# Locating the biaxial strain in the (010) plane at which SrCu2N2 (P2/m) attains a given mean nearest-neighbour distance

Using the unnamed code with PBEsol, we determine the biaxial strain in the (010) plane at which the mean nearest-neighbour distance of SrCu2N2 (P2/m) comes to 2.0216 Å, allowing a tolerance of 0.0008 Å. Runs are limited to -1.5, -0.75, 0, +0.75 and +1.5 %, and no intermediate settings are available.

The initial calculation at 0 % yields 2.0260 Å.
So far the value is too high. It is known that stretching a crystal usually moves its atoms apart. The search therefore moves to −0.75 %, which gives 2.0219 Å.
The deviation from the target is now within the tolerance. In all, two runs were made.